The electron affinity of BN (single layer) as a function of strain along a shortest lattice vector under uniaxial stress: work so far

At which strain along a shortest lattice vector under uniaxial stress does BN (single layer) reach an electron affinity of 1.19 eV, within 0.01 eV? We settle this with PBE calculations done in CP2K. The calculations can be done at -2.4, -1.2, 0, +1.2 and +2.4 % and at no other settings.

The search begins at 0 %, with a result of 1.13 eV. Too low, and with one run we do not know in which direction to change the setting. The second run, at +1.2 %, gives 1.19 eV. This result is inside the tolerance, so the search is complete.